### Biaxial strain in the (0001) plane as a handle on the basal-plane lattice thermal conductivity at 300 K of AlN (wurtzite)

The question here is which biaxial strain in the (0001) plane brings the basal-plane lattice thermal conductivity at 300 K of AlN (wurtzite) to 347.91 W/(m K), with a tolerance of 5.00 W/(m K). The runs were done with PBEsol in VASP 6.6.1. Keep in mind that runs can be done only at -1.2, 0, +1.2 and +2.4 %.

We start at +2.4 % and obtain 241.61 W/(m K). Since the first run already used a setting at the edge of the range and gave too low a value, only one direction is left. The run with 0 % gives 316.81 W/(m K).

A straight line through the last two runs reaches the target at about -1.0 %. The nearest available setting is -1.2 %, which gives 350.96 W/(m K). This result is close enough to 347.91 W/(m K), so we stop here.